9 crystals with the hcp structure are candidates. Target bulk modulus: 442 GPa, within 20 GPa. Each is calculated in turn with r2SCAN in the unnamed plane-wave code.

Each candidate already has a calculated volume per atom, listed below.

```
candidate  volume per atom (Å³)
Tc                         14.2
Mg                         22.6
Re                         14.7
Ti                         17.3
Sc                         24.9
Be                          7.9
Os                         14.0
Na                         37.7
Li                         21.0
```

Among crystals with the hcp structure, a larger volume per atom has mostly gone with a lower bulk modulus in earlier results. The choice follows this.

Run 1 is Na, with bulk modulus at 8 GPa. That is too low, so the next candidate has a smaller volume per atom: Re, with 14.7 Å³. It gives 389 GPa. By a straight line through the last two points, the target lies near 11.5 Å³ in volume per atom. Os (14.0 Å³) is nearest and gives 430 GPa. It is within tolerance, so this is the crystal sought.